Adjustment of pressure to reach a specified mean nearest-neighbour distance for AlRh (CsCl type)

A target mean nearest-neighbour distance of 2.6004 Å for AlRh (CsCl type), within 0.0020 Å, is approached by varying the pressure, with each run computed using PBE in ABINIT 10.8.3. The search was confined to the discrete settings 0, 2.5, 5 and 7.5 GPa.

An initial run at 5 GPa yields 2.5783 Å. 2.5 GPa was tried next, because the value so far was too low and pressure usually brings the atoms closer together. It gave 2.5885 Å. The target is estimated at roughly −0.4 GPa by a straight line through the last two points. The calculation is performed at the nearest available setting, 0 GPa, giving 2.5994 Å. The result falls within the tolerance, and the search was terminated at this point.

A complete list of the runs, in order of execution, is provided in the following table.

| pressure (GPa) | mean nearest-neighbour distance (Å) |
|---|---|
| 5 | 2.5783 |
| 2.5 | 2.5885 |
| 0 | 2.5994 |